Which of the crystals of space group P4/nmm has the wanted product of resistivity and mean free path

Search among 11 crystals of space group P4/nmm for a product of resistivity and mean free path of 12.15 ×10⁻¹⁶ Ω m², tolerance 0.50 ×10⁻¹⁶ Ω m². Each candidate run separately with r2SCAN in the unnamed code. Each candidate already has a calculated volume per atom. The values are below.

```
candidate  volume per atom (Å³)
PdRu                     14.228
MoSiAs                   15.366
TaWGe                    16.358
HfTiGe                   18.271
YTiGe                    21.000
TiTaCu                   15.471
NaCdSi                   22.983
ZrTiGe                   18.476
NbAlC                    13.068
NiPdGe                   13.495
NbWC                     13.104
```

Earlier results on crystals of space group P4/nmm: volume per atom and product of resistivity and mean free path mostly rise together. A larger volume per atom usually means a larger product of resistivity and mean free path. This guides which candidate to try.

First candidate: ZrTiGe. Product of resistivity and mean free path: 14.39 ×10⁻¹⁶ Ω m².

The value is too high. With a smaller volume per atom of 18.271 Å³, HfTiGe is next and gives 14.20 ×10⁻¹⁶ Ω m².

Over target, so smaller volume per atom next. Candidate TiTaCu, volume per atom 15.471 Å³. Result: 7.94 ×10⁻¹⁶ Ω m².

Linear estimate: volume per atom near 17.354 Å³. Nearest remaining candidate is TaWGe, at 16.358 Å³. Got 12.07 ×10⁻¹⁶ Ω m².

So this crystal meets the target of 12.15 ×10⁻¹⁶ Ω m². Search finished after four runs.